Calculations with PET-MAD-S 1.6 in UPET 0.3.1 are used to find the strain along [001] under uniaxial stress that brings the mean nearest-neighbour distance of Cu3Au5Sn8 (P2/m) to 2.711 Å, within 0.002 Å. Calculations are available only at the following settings: -1, 0, +1 and +2 %.

The first run, at 0 %, gives 2.698 Å.

It is known that stretching a crystal usually moves its atoms apart. As the value is too low, the search moves to +1 % and obtains 2.711 Å. This meets the target of 2.711 Å: +1 % gives 2.711 Å, after two runs.